**Finding the shear strain between [010] and [001] that gives WMoO6 (Amm2) a target minimum direct gap**

The task is to find the shear strain between [010] and [001] at which WMoO6 (Amm2) has a minimum direct gap of 1.61 eV, to within 0.01 eV. The calculations use PBE in Quantum ESPRESSO. The available settings are 0, +1.12, +2.25 and +3.38 %, and no others can be used for a run.

The starting run at +1.12 % comes out at 1.65 eV. That is too high, and from a single run we cannot tell which way to go. A second run at 0 % gives 1.68 eV.

A linear estimate from the last two runs puts the target near +2.6 %. We run at +2.25 %, the closest available setting, and get 1.61 eV. This is close enough to 1.61 eV, so the search is complete after three runs.

Here are the runs from this section once more, in the order in which they were done.

| strain (%) | minimum direct gap (eV) |
|---|---|
| 1.12 | 1.65 |
| 0 | 1.68 |
| 2.25 | 1.61 |